We want to find the thickness of a film with (11-20) faces at which VGaC2 (R3m) has a band gap of 0.433 eV, give or take 0.007 eV. To get there, we run LDA in CP2K. The geometries come from an earlier relaxation with PBEsol. Keep in mind that the choices are 4.9, 6.5, 8.2 and 9.8 Å. We can't do a run at any other setting.

We start at 6.5 Å and get 0.415 eV. We're under the target. To see which way things go, we try 4.9 Å, and that gives 0.000 eV. That step took us further off, so we switch sides and try 9.8 Å. It gives 0.538 eV. The target lies between the results at 6.5 Å and 9.8 Å, so we try 8.2 Å, which sits between them. It gives 0.432 eV. That lands inside the tolerance around the target of 0.433 eV, so we stop.